The runs below search 12 crystals of space group Imma for one whose minimum direct gap is 1.140 eV, allowing 0.100 eV either way. Each run covers one candidate and uses PBE in GPAW. Before these calculations, all structures were relaxed with a different method, PBEsol. For every candidate, the mean atomic mass is already known. It is given in the following table.

```
candidate	mean atomic mass (u)
ZnCdSiO4	39
YAlO3	33
BaZrPb2O7	69
HfSnS4	71
SrZrO3	45
ZnCdGeO4	45
PtSnS4	74
MgGa2O4	33
WO3	58
Hf2SiN4	63
LaYHf2O7	63
BaZrGe2O7	44
```

Among crystals of space group Imma, earlier results suggest that the minimum direct gap mostly falls as the mean atomic mass rises. The search uses this to choose the next candidate.

1. The search begins with SrZrO3, which gives 3.752 eV.
2. Too high, so the next choice is PtSnS4, whose mean atomic mass is higher (74 u). The result is 1.111 eV.

This is the crystal that was looked for, found after two runs.